We search 11 films with (11-20) faces for one with an ionisation energy of 7.5 eV within 0.1 eV, calculating ionisation energy with PBEsol in GPAW for one candidate at a time. For each candidate, the band gap is available from earlier calculations and is given in the table below.

| candidate | crystal structure | film | band gap (eV) |
|---|---|---|---|
| CuCl(11-20) | wurtzite | 5.6 Å | 2.1 |
| Ga3Sb2P(11-20) | P3m1 | 6.3 Å | 0.2 |
| Zn2HgTe3(11-20) | P3m1 | 8.8 Å | 1.3 |
| MgZnO2(11-20) | R-3m | 4.5 Å | 0.3 |
| ZnCdTe2(11-20) | R3m | 4.4 Å | 2.2 |
| Na2TaNbO6(11-20) | R-3 | 8.2 Å | 2.5 |
| Li2S(11-20) | P6_3/mmc | 3.9 Å | 2.9 |
| In2SbAs(11-20) | P3m1 | 8.9 Å | 1.0 |
| GaInAs2(11-20) | P3m1 | 6.2 Å | 0.8 |
| Y3Al3S2O7(11-20) | – | 8 Å, S at the surface | 3.0 |
| LiGaGe(11-20) | P6_3mc | 4.2 Å | 0.2 |

The selection is guided by earlier results for films with (11-20) faces: in these, band gap and ionisation energy mostly increase together.

1. The search starts with LiGaGe(11-20): 3.7 eV.
2. The value falls short of the target. Y3Al3S2O7(11-20), whose band gap is larger at 3.0 eV, is calculated next. It gives 7.4 eV.

The crystal therefore matches the target of 7.5 eV within tolerance, after two runs.